Runs with r2SCAN in VASP 6.6.1 are used to determine the strain along [111] under uniaxial stress at which Mo3Sb7 (Im-3m) has a volume per atom of 22.372 Å³, within 0.009 Å³. Results can only be obtained for 0, +0.5, +1 and +1.5 %.

The first run, at 0 %, gives 22.256 Å³. At this stage the result is too low. It is known that stretching a crystal usually gives it more volume, so the search moved to +0.5 %, which gave 22.312 Å³.

A straight line through the last two runs reaches the target at about +1.04 %. The nearest available setting is +1 %, which gives 22.369 Å³. This meets the target within the tolerance, so the search is complete after three runs.